Using the unnamed code with HSE06, 12 crystals that contain arsenic are screened one at a time for a band gap of 0.434 eV, within 0.100 eV. Before these calculations, all structures were relaxed using PBE. Listed below is the mean atomic mass of each candidate, known in advance.

<table>
<tr><th>candidate</th><th>structure</th><th>mean atomic mass (u)</th></tr>
<tr><td>Cd2As2O7</td><td>C2/m</td><td>44</td></tr>
<tr><td>Ga3As2P</td><td>P3m1</td><td>65</td></tr>
<tr><td>LiGaAsCl</td><td>I2_12_12_1</td><td>47</td></tr>
<tr><td>Ga2SbAs</td><td>P-4m2</td><td>84</td></tr>
<tr><td>Ge3As4</td><td>Fd-3m</td><td>74</td></tr>
<tr><td>Al5As2P3</td><td>R3m</td><td>38</td></tr>
<tr><td>GaIn4As5</td><td>I-4m2</td><td>90</td></tr>
<tr><td>Sn3As4</td><td>P6_3/m</td><td>94</td></tr>
<tr><td>In2AsP</td><td>P-4m2</td><td>84</td></tr>
<tr><td>InAs</td><td>wurtzite</td><td>95</td></tr>
<tr><td>LaMnFeIr2As12</td><td>P-1</td><td>90</td></tr>
<tr><td>Y2TaAsO8</td><td>Cm</td><td>47</td></tr>
</table>

Guided by earlier results for crystals that contain arsenic, where a higher mean atomic mass mostly came with a smaller band gap, the search picks candidates accordingly. Starting with Al5As2P3 gives a band gap of 1.978 eV. Next, Ga3As2P, picked for its higher mean atomic mass of 65 u because the last value was too high. It returns 1.385 eV. Too high. Moving to a higher mean atomic mass, the next candidate is Ga2SbAs (84 u), which gives 0.387 eV. Target of 0.434 eV met. This crystal is the one the search was after.